The exercise asked at which biaxial strain in the (001) plane the volume per atom of LiAuI4 (P2_1/c) reached 32.27 Å³, within 0.03 Å³. Calculations with PBE+D3(BJ) in VASP were used to answer it. Only 0, +0.5, +1 and +1.5 % were open to calculation, so the answer had to be chosen from among these values.

The first run, at 0 %, gave 31.93 Å³. At this stage the value was too low. It is known that stretching a crystal usually gives it more volume. The search therefore continued with +0.5 %, and the result was 32.11 Å³.

A straight line through the last two runs reached the target at about +0.94 %. The nearest available setting was +1 %, which gave 32.28 Å³. With the result inside the tolerance around the target of 32.27 Å³, the search finished after three runs.

For reference, the runs were tabulated as follows, in the sequence in which they were performed.

```json
[
  {"strain (%)": 0, "volume per atom (Å³)": 31.93},
  {"strain (%)": 0.5, "volume per atom (Å³)": 32.11},
  {"strain (%)": 1, "volume per atom (Å³)": 32.28}
]
```